### Crystals that contain gallium: screening by band gap

Goal: find, among 9 crystals that contain gallium, a crystal whose band gap is 1.397 eV within 0.060 eV. Calculations use r2SCAN+D3(BJ) in VASP 6.6.1, one candidate at a time.

From earlier runs, the formation energy of each candidate is as follows.

| candidate | structure | formation energy (eV/atom) |
|---|---|---|
| Ga2In2AsN3 | P3m1 | -0.172 |
| Ga2CdBi2 | Cmmm | 0.217 |
| Ga2SbAs | P-4m2 | -0.287 |
| ZnGa2S4 | R-3m | -0.864 |
| GaInS2 | P6_3mc | -0.749 |
| Ga3InS4 | Cm | -0.778 |
| GaInSe2 | Cm | -0.657 |
| NaGaTeSe | P-6m2 | -0.248 |
| GaTlSeS | P-6m2 | -0.452 |

Within crystals that contain gallium, earlier results mostly pair a higher formation energy with a smaller band gap. The selection follows this.

First candidate: ZnGa2S4, with a band gap of 1.588 eV. The result lies above the target, so the search moves to a higher formation energy. GaInS2, at -0.749 eV/atom, gives 1.501 eV. A linear estimate from the last two results places the target near a formation energy of -0.612 eV/atom. The closest remaining candidate is GaInSe2 (-0.657 eV/atom), which gives 1.004 eV. No crystal found for the target of 1.397 eV. According to the guiding rule and the results collected, a suitable crystal would have its formation energy somewhere from -0.749 eV/atom to -0.657 eV/atom. None of the remaining untried candidates has a formation energy in that window. Closest was GaInS2, at 1.501 eV.